The search covers 11 crystals that contain bismuth, with the aim of finding a minimum direct gap of 1.3 eV (tolerance 0.1 eV). Candidates were calculated one after another with HSE06 in VASP 6.6.1. Atomic positions and cell parameters were taken from earlier relaxations with PBE.

For all candidates, the mean atomic mass is already known and is given in the following table.

| candidate | structure | mean atomic mass (u) |
|---|---|---|
| SnPbBi2O6 | R-3 | 83.99 |
| TiZnBi2O6 | P4mm | 62.72 |
| NaZr2BiO6 | P4mm | 51.04 |
| AlFe2BiO6 | R3 | 44.36 |
| YbMg2BiSb | P3m1 | 110.48 |
| Na3Bi | P6_3/mmc | 69.49 |
| Ba3BiN | P6_3/mmc | 127.00 |
| Mn2BiCl | P-6m2 | 88.58 |
| CuBiBr4 | Cmmm | 98.69 |
| ScNiBi | half-Heusler | 104.21 |
| ScBiO3 | cubic perovskite | 60.39 |

For crystals that contain bismuth, earlier results indicate that the minimum direct gap tends to be smaller when the mean atomic mass is higher. This was used to select the next candidate.

1. For TiZnBi2O6, the first candidate, the calculated minimum direct gap is 3.7 eV.
2. To lower the result, a candidate with a higher mean atomic mass was selected: YbMg2BiSb, with 110.48 u. It gives 1.5 eV.
3. This is above the target, so a crystal with a higher mean atomic mass was chosen next: Ba3BiN, whose mean atomic mass is 127.00 u. It gives 1.2 eV.

This crystal meets the criterion, and the search stops here.